The search covers 8 crystals that contain copper. The goal is a density of states near the Fermi level of 0.428 states/eV per atom, within 0.020 states/eV per atom. One by one, candidates get a WC calculation in Elk 10.4.9. A separate method, PBEsol, was used earlier to relax the crystal structures. Here are the candidates with their mean atomic mass, which is already known.

\begin{tabular}{lrr}
\hline
candidate & structure & mean atomic mass (u) \\
\hline
GaCuSn & I4mm & 84 \\
Al2Cu & P4/mmm & 39 \\
InCuSn & I4mm & 99 \\
InCu & R-3m & 89 \\
Ta2CoCuSn2 & P3m1 & 120 \\
Al3Cu & P4/mmm & 36 \\
AlCuSn & I4mm & 70 \\
CuO & rock salt & 40 \\
\hline
\end{tabular}

A rule of thumb guides the next pick. In earlier results for crystals that contain copper, those with a higher mean atomic mass mostly have a higher density of states near the Fermi level. The first candidate is InCu. Its density of states near the Fermi level comes out at 0.407 states/eV per atom. That is too low. So the next crystal should have a higher mean atomic mass. We pick InCuSn, with 99 u. It gives 0.419 states/eV per atom. The result is within the tolerance of the target value. This crystal is the answer.